# Tuning the transverse strain of SrGe2PbO6 (Fm-3m) by strain along [111] under uniaxial stress

The question here is the strain along [111] under uniaxial stress at which the transverse strain of SrGe2PbO6 (Fm-3m) comes to 0.131 %, within 0.030 %. It is answered by calculations with LDA in SIESTA 5.4.2. Calculations can be done at -1.5, -0.75, +0.75 and +1.5 % and at no other setting.

The search begins at +0.75 %, with a result of -0.126 %. It is known that a crystal that is stretched in one direction usually shrinks across it. With the current value too low, the search continues at -0.75 %, which yields 0.152 %. With this value the target of 0.131 % is met, and no further run is needed.